### Adjusting the pressure to reach a target mean nearest-neighbour distance in CoPd3Si2Ge2 (Pm)

Using LDA in VASP 6.6.1, I searched for the pressure at which the mean nearest-neighbour distance of CoPd3Si2Ge2 (Pm) equals 2.3654 Å, within a tolerance of 0.0010 Å. Only the settings 0, 3, 6 and 9 GPa can be run, and no values in between.

The first run, at 0 GPa, gave 2.3754 Å. It is known that pressure usually brings the atoms closer together. As the value was too high, the next run used 6 GPa, and the result was 2.3565 Å. The last two runs, joined by a straight line, suggest about 3.2 GPa. At 3 GPa, the nearest setting available, the result was 2.3655 Å. With this result the target is met within the tolerance, after three runs.

The following table summarises each run in turn, from first to last.

```
pressure (GPa)  mean nearest-neighbour distance (Å)
0                                            2.3754
6                                            2.3565
3                                            2.3655
```